The task is to identify which of 12 crystals of three elements has a formation energy within 0.100 eV/atom of -2.825 eV/atom, calculating the formation energy with SevenNet-l3i5 in SevenNet for one candidate at a time. For each candidate, the mean nearest-neighbour distance is known from earlier calculations:

```
candidate	structure	mean nearest-neighbour distance (Å)
Al4GaSb5	Imm2	2.69
Al4Ni2W3	C222	2.56
TaAlO4	I-4m2	1.95
Lu3InN	Pm-3m	2.54
SiPbO3	cubic perovskite	2.03
Zr3HfS8	P1	2.58
Sr2SbCl	P4/mmm	3.04
Cr2CuSe4	spinel	2.43
Y4SiO8	C2/m	2.05
MnAlSn	P4/nmm	2.62
VW2Si6	Fmmm	2.59
Ca2AgGe	P4/mmm	3.19
```

For crystals of three elements, earlier results indicate that the formation energy is mostly higher where the mean nearest-neighbour distance is larger. The choice of candidates follows this trend.

First, Al4Ni2W3 is calculated. Its formation energy is -0.010 eV/atom.

To bring the value down, TaAlO4 is chosen for its smaller mean nearest-neighbour distance of 1.95 Å. It yields -2.862 eV/atom.

This crystal meets the target of -2.825 eV/atom, and the search stops here.